The goal is a shortest interatomic distance of 2.22 Å for Cu2ZnSnS4 (I-4), within 0.01 Å, by adjusting the isotropic strain. The runs below were done with PBEsol in the unnamed plane-wave code. Only the following settings can be run: -3, -2.25, -1.5, -0.75 and 0 %.

The first calculation is at 0 % and yields 2.27 Å. So far the result is too high, and because stretching the lattice lengthens the bonds, the search moves to −0.75 %. That run gives 2.25 Å. The change was in the right direction, only too small. Continuing to −1.5 % gives 2.24 Å.

From a straight line through the two most recent results, the target should be at about −3.00 %. The run at −3 %, as close as possible to that, gives 2.20 Å. The linear estimate from the last two runs is about −2.25 %. The nearest setting I can use is −2.25 %, and it gives 2.22 Å. That counts as a match for the target, and the search is finished after five runs.